One at a time, 10 films with (0001) faces that contain magnesium are calculated with PBE in VASP until one has a work function of 3.807 eV, within 0.020 eV. The mean nearest-neighbour distance of the candidates, taken from earlier calculations, is listed below.

| candidate | crystal structure | film | mean nearest-neighbour distance (Å) |
|---|---|---|---|
| Mg6CdPd(0001) | – | 10 Å, Pd at the surface | 2.919 |
| Mg3Au(0001) | P6_3/mmc | 8.6 Å | 2.782 |
| LiMg2(0001) | P6_3/mmc | 7.6 Å | 3.103 |
| MgCd3(0001) | P6_3/mmc | 7.6 Å | 3.146 |
| MgAl2(0001) | CdI2 type | 21.5 Å | 2.920 |
| Mg3Ag3Au2(0001) | – | 10 Å, Mg at the surface | 2.884 |
| Mg3Ni2O5(0001) | – | 11 Å, Ni at the surface | 2.034 |
| Mg3Mn3Ir2(0001) | – | 8 Å, Mg at the surface | 2.464 |
| Mg7Au3Hg2(0001) | – | 13 Å, Hg at the surface | 2.776 |
| Mg3Cd(0001) | – | 10 Å, Cd at the surface | 3.138 |

In earlier results for films with (0001) faces that contain magnesium, mean nearest-neighbour distance and work function mostly move in opposite directions, a larger mean nearest-neighbour distance coming with lower values of work function. The next candidate is chosen accordingly.

For Mg6CdPd(0001), the first candidate, the work function is 3.887 eV.

The value is too high, so MgAl2(0001) is tried next for its larger mean nearest-neighbour distance of 2.920 Å. It gives 4.026 eV.

Against the rule of thumb, MgAl2(0001) moved the result away from the target. The mean nearest-neighbour distance alone does not decide, and the search continues. A result above the target calls for a crystal with a larger mean nearest-neighbour distance. The next candidate, LiMg2(0001) (3.103 Å), gives 3.808 eV.

This crystal is the one looked for, found after three runs.